This section searches 12 crystals of space group P-3m1 for one whose bulk modulus equals 180.46 GPa, allowing a deviation of 6.00 GPa. Each candidate is calculated separately in UPET 0.3.1 with PET-OMat-S. Earlier calculations provide the volume per atom for every candidate. These values are collected below.

| candidate | volume per atom (Å³) |
|---|---|
| CaCdO2 | 16.4 |
| CaLi2Ag3 | 20.2 |
| Ba2EuSi6 | 24.0 |
| CoNi3Si2 | 10.8 |
| Ge3SeS2 | 21.0 |
| MnMoP2 | 13.6 |
| MnCo2RuGe2 | 12.7 |
| Zr4In2BO | 18.9 |
| CoPtRuSi6 | 14.8 |
| Al6Co2CuIr3 | 13.1 |
| SrTi2Si2 | 24.0 |
| ZrHfMoN3 | 11.3 |

In selecting candidates, use is made of the observation, based on earlier results for crystals of space group P-3m1, that a larger volume per atom is mostly associated with a lower bulk modulus.

For CaLi2Ag3, the first crystal considered, the bulk modulus comes out as 36.64 GPa. This value is too low, so a crystal with a smaller volume per atom is considered next: CoNi3Si2, whose volume per atom is 10.8 Å³. It gives 211.56 GPa. Drawing a straight line through the two most recent results, the target corresponds to a volume per atom of roughly 12.5 Å³. Among the candidates left, MnCo2RuGe2, with 12.7 Å³, lies closest, and its calculation gives 182.66 GPa. With this result, the crystal sought has been found, the target of 180.46 GPa having been met after three runs.